This memo tracks a search over 12 films that contain boron. Target work function: 4.031 eV, within 0.060 eV. Runs use PBE in GPAW, one crystal at a time. Earlier runs already give the mean nearest-neighbour distance for all candidates. See the table.

\begin{tabular}{lrrr}
\hline
candidate & crystal structure & film & mean nearest-neighbour distance (Å) \\
\hline
V2NiB3(001) & – & 9 Å, Ni at the surface & 1.950 \\
Nb3Mo2B5(001) & – & 8 Å, Mo at the surface & 2.050 \\
Co2MoB4(001) & Immm & 6.2 Å & 1.937 \\
Mn3BP2(100) & – & 8 Å, B at the surface & 2.171 \\
FeB(001) & Pnma & 8.0 Å & 1.918 \\
MgB2(11-20) & P6/mmm & 6.2 Å & 1.898 \\
Be2B(111) & – & 11 Å, Be at the surface & 1.952 \\
B6As2PN3(10-10) & P31m & 4.5 Å & 1.618 \\
TiBe3B2(111) & – & 11 Å, Ti at the surface & 2.012 \\
Nb2BP(11-20) & P6\_3/mmc & 8.4 Å & 2.289 \\
YGaB(11-20) & – & 8 Å, B at the surface & 2.151 \\
Ni2B(101) & I4/mcm & 4.9 Å & 2.049 \\
\hline
\end{tabular}

For films that contain boron, earlier results show a trend: those with a larger mean nearest-neighbour distance mostly have a smaller work function. The search uses this. First candidate: Mn3BP2(100). Its work function is 4.768 eV. Too high, so we look for a larger mean nearest-neighbour distance. Nb2BP(11-20) has 2.289 Å. It gives 4.048 eV. This is the crystal in question, and the search is done.